### Density of Hf4WSi5 (R-3m) against pressure, aiming for a target value

For Hf4WSi5 (R-3m), at which pressure does the density come to 9.471 g/cm³ within 0.040 g/cm³? This is settled by PW91 calculations in SIESTA. We can run at 0, 3, 6, 9 and 12 GPa and at no other settings.

The first run, at 6 GPa, gives 9.685 g/cm³. Current result too high. Physically, pressure raises the density. That points towards 0 GPa, which returns 9.290 g/cm³. A straight line through the last two runs reaches the target at about 2.7 GPa. The nearest setting available is 3 GPa, which gives 9.496 g/cm³. That is within the tolerance of the target, so the search stops here after three runs.